### Screening crystals of space group P4/nmm for a target phonon-limited resistivity at 300 K

The goal is a crystal with a phonon-limited resistivity at 300 K of 30 μΩ cm, within 2 μΩ cm, from a pool of 11 crystals of space group P4/nmm. Calculations with r2SCAN, run in the unnamed plane-wave code, check the candidates one by one. The following table lists the Drude plasma energy of the candidates, known from earlier calculations.

| candidate | Drude plasma energy (eV) |
|---|---|
| Nb2Pd | 4.9 |
| InCu2 | 9.4 |
| NiPdGe | 3.4 |
| ScTiSi | 2.7 |
| ScHfAl | 2.8 |
| TaSiSb | 2.5 |
| TiTaCu | 5.2 |
| ZrTaN | 5.3 |
| Cu2Sn | 8.2 |
| TiCuW | 4.4 |
| TiVSi | 4.0 |

Earlier results for crystals of space group P4/nmm show that those with a higher Drude plasma energy mostly have a lower phonon-limited resistivity at 300 K. This guides the choice of the next candidate.

The search starts with NiPdGe, whose phonon-limited resistivity at 300 K turns out to be 12 μΩ cm.

The result is too low. Aiming higher, we pick a candidate with a lower Drude plasma energy, namely TaSiSb with 2.5 eV, and obtain 29 μΩ cm.

That is close enough to the target to end the search, after two runs, with this crystal.